# The number of layers at which MoSeS (R3m) reaches a target energy above the bulk

We want to find the number of layers at which the energy above the bulk of MoSeS (R3m) reaches 0.639 J/m², within 0.004 J/m². We answer this with calculations using PBE+D3(BJ) in GPAW 26.7.0. The runs are limited to 1, 2, 3 and 4 layers.

At 2 layers, the first run gives 0.615 J/m².

The result is too low. One run is not enough to show the direction. So we also run at 1 layer, which gives 0.575 J/m².

The direction of the last step was wrong. A run at 3 layers, on the other side, gives 0.638 J/m².

So the target of 0.639 J/m² is met within the tolerance. It took three runs.